The mean nearest-neighbour distance is to be calculated with rev-vdW-DF2 in VASP, one crystal at a time, until one of 11 crystals that contain selenium is found with a value of 2.623 Å, within 0.010 Å.

For every candidate, the mean atomic mass is known in advance:

| candidate | structure | mean atomic mass (u) |
|---|---|---|
| ZrPbSe2S | R3m | 97.69 |
| VW3Se8 | Imm2 | 102.85 |
| In2Pb2Se5 | P-3m1 | 115.43 |
| VMoTe2Se2 | P-6m2 | 93.34 |
| GeSb2Te2Se2 | R3m | 104.18 |
| Bi3SbTe4Se2 | Pm | 141.70 |
| HfTeSe | P6_3mc | 128.35 |
| VMoTe3Se | P-3m1 | 101.44 |
| MoSnTe2Se2 | P-6m2 | 104.63 |
| ZrWTeSe3 | P3m1 | 106.60 |
| VMo3Se8 | Imm2 | 80.88 |

Earlier results for crystals that contain selenium show that those with a higher mean atomic mass mostly have a larger mean nearest-neighbour distance. This guides the choice of the next candidate. The first run is for GeSb2Te2Se2 and gives 2.879 Å. The value is too high, so the search turns to a lower mean atomic mass: VMoTe2Se2, at 93.34 u, gives 2.620 Å. That is within the tolerance, so this is the crystal the search was meant to find.